Target for Al3Co2 (P-3m1): a density of states near the Fermi level of 0.72 states/eV per atom, within 0.02 states/eV per atom. I change the share of Co replaced by Ni and calculate each setting with r2SCAN in GPAW. I can only run the calculations at 0, 33.3, 50, 83.3 and 100 %.

The first run, at 33.3 %, gives 0.61 states/eV per atom. Too low. With a single point I cannot tell the direction, so I tried 0 % as well and got 0.72 states/eV per atom. Close enough to 0.72 states/eV per atom. Search done.